The target was a density of states near the Fermi level of 0.44 states/eV per atom, within 0.03 states/eV per atom, among 10 crystals that contain rhodium. Calculations used PBE in FLEUR MaX-R8.1, one candidate at a time. Structure relaxation had been done earlier with LDA.

Each candidate's mean atomic mass was available in advance and is tabulated here.

| candidate | structure | mean atomic mass (u) |
|---|---|---|
| NiCuRh2 | Cm | 82.0 |
| MnRh | CsCl type | 78.9 |
| Al3RhN | Pm-3m | 39.6 |
| Al4Ni2AgRh | P4/mmm | 54.5 |
| RhRu3N | Pm-3m | 84.0 |
| Na4HgRh2Si | R3m | 65.8 |
| TaCuRh3W | R3m | 122.8 |
| CoRhRu2 | P2/m | 91.0 |
| Li4HgRh2Si | R3m | 57.8 |
| Cd4HgRh2Si | R3m | 110.5 |

Earlier data on crystals that contain rhodium linked a higher mean atomic mass with a higher density of states near the Fermi level in most cases. This relation, limited to crystals that contain rhodium, directed the search.

1. The first calculation, for NiCuRh2, returned 1.45 states/eV per atom.
2. Since the value exceeded the target, Al3RhN was chosen for its lower mean atomic mass of 39.6 u. Its result was 0.27 states/eV per atom.
3. From the last two points, a straight line gave about 45.7 u for the mean atomic mass at the target. Al4Ni2AgRh, with 54.5 u, was nearest among those left and gave 0.43 states/eV per atom.

The match was found here, after three runs.